For YAl2N3 (Cmc2_1), the share of Al replaced by Ga is varied until the band gap reaches 2.40 eV within 0.01 eV. Each run is a PBEsol calculation in Quantum ESPRESSO 7.5. At present, the runs are limited to 0, 25, 50, 75 and 100 %.

The search opens with a run at 25 %, which gives 2.24 eV. The value is below the target. With only one run, the direction is not yet known, so 0 % is tried next and gives 2.19 eV. That step moved away from the target. Going to the other side, the run at 50 % gives 2.33 eV. A straight line through the last two runs reaches the target at about 75 %. The nearest available setting is 75 %, which gives 2.40 eV. This is within the tolerance, so the search ends here.